The search seeks, among 16 crystals of space group Cm that contain phosphorus, one with a band gap of 0.94 eV to within 0.06 eV, calculating each candidate in turn with rSCAN in VASP 6.6.1. The calculations use structures relaxed earlier with r2SCAN.

The candidates, with their known mean atomic mass:

```
candidate       mean atomic mass (u)
WMoAs2P2                          82
Zr2Hf4P5C                         89
AlB3P2N2                          19
Al5GaSb2P4                        48
Al8In2Sb2As3P5                    53
Al3InBP5                          36
MoAsP                             67
TaNb3AsP3                         78
Al4BP5                            27
Al4As3P                           45
Al8In2Sb4AsP5                     58
AlGa2InP4                         51
Al8In2SbAs4P5                     51
Al5GaP4N2                         30
AlIn3BP5                          54
Al2In2BP5                         45
```

Among crystals of space group Cm that contain phosphorus, a higher mean atomic mass has mostly gone with a smaller band gap in earlier results. The choice of candidates follows this rule.

Calculation begins with Al4As3P, whose band gap is 2.06 eV. Too high, so the search turns to a higher mean atomic mass, choosing WMoAs2P2 (82 u), which gives 0.00 eV. The last two results, joined by a straight line, point to a mean atomic mass near 65 u. Among those left, MoAsP at 67 u is closest, and it gives 0.00 eV. Since the value is too low, Al5GaSb2P4 follows, with its lower mean atomic mass of 48 u. The result is 0.91 eV. This crystal is therefore the one sought, and the search ends.